The question is at which biaxial strain in the (111) plane the strain normal to the plane of K2NaAlF6 (Fm-3m) reaches -0.670 %, within 0.100 %. I answered it with calculations using r2SCAN in the unnamed code. As for the grid, it covers -2, -1, +1 and +2 % and nothing in between, since no other settings could be run.

At -1 %, the first calculation comes out at 0.741 %. Here the physics helps: a crystal that is stretched in a plane usually gets thinner across it. With the current value too high, the search moves to +1 %, giving -0.695 %. This one is within tolerance: -0.695 % at +1 %. That makes two runs in all.